### The uniaxial stress of Cd3Pd (Cu3Au type) as a function of strain along [001] under uniaxial stress

At which strain along [001] under uniaxial stress does the uniaxial stress of Cd3Pd (Cu3Au type) reach 0.468 GPa, within 0.100 GPa? This is answered by calculations with PBEsol in the unnamed plane-wave code. Calculations are available only at the following settings: -3, -1.5, +1.5 and +3 %.

A first calculation at -1.5 % gives -0.398 GPa. The value so far is too low. Since more stretching needs more tensile stress, the next setting is +3 %, which gives 1.286 GPa. A linear estimate gives about +0.8 %. The next run uses the nearest available setting, +1.5 %, and yields 0.413 GPa. The target is reached within the tolerance after three runs, and the search ends here.